Target: a maximum zone-centre phonon frequency without LO shift of 318 cm⁻¹, within 20 cm⁻¹, from a pool of 13 crystals that contain titanium. Each run covers one candidate, using MACE-MPA-0 in MACE. From earlier calculations, the mean nearest-neighbour distance of every candidate is already known:

```
candidate   structure  mean nearest-neighbour distance (Å)
Ti2MnFe        P4/mmm                                2.565
Ti4Nb2CN5       P-3m1                                2.147
TiPtSn2Se8       C2/m                                2.580
ZrTi2PbO6       I-42m                                2.096
Hf2TiTaSi4       Pmmm                                2.626
SrCaTi2O6       I-42m                                2.085
Ti4Al6Co7       Im-3m                                2.478
Ti2Co3Si4       P-3m1                                2.325
Ti2AlPt        P4/mmm                                2.754
Ti2NbN3        I4/mmm                                2.087
MgTi2PbO6        I4mm                                1.947
Sc2Ti2O7        Fd-3m                                1.999
TiTaVC            R3m                                2.312
```

The choice is guided by earlier results for crystals that contain titanium: where the mean nearest-neighbour distance is larger, the maximum zone-centre phonon frequency without LO shift is mostly lower.

For Ti4Al6Co7, the first candidate, the result is 375 cm⁻¹. The value lies above the target. Next is Ti2MnFe, whose mean nearest-neighbour distance of 2.565 Å is larger, and it gives 322 cm⁻¹. That matches the target of 318 cm⁻¹, and the search among crystals stops here.